# Tuning the volume per atom of SnO2 (Pbcn) through the biaxial strain in the (001) plane

Our aim is to find the biaxial strain in the (001) plane at which SnO2 (Pbcn) has a volume per atom of 12.22 Å³, within 0.02 Å³. To this end we carry out a series of rigid-ion Morse calculations in LAMMPS. In answering this, we are restricted to the settings at which a run can be made, namely 0, +0.8, +1.6 and +2.4 %.

At 0 %, the first calculation gives a value of 11.85 Å³. To correct a value that is too low, we use the fact that stretching a crystal usually gives it more volume. It points to +1.6 % as the next setting, for which we find 12.09 Å³. The straight line through the two most recent runs crosses the target at about +2.47 %. Taking the closest available setting, +2.4 %, we find 12.21 Å³. That falls within the tolerance, so no further runs are needed, and the search is complete after three runs.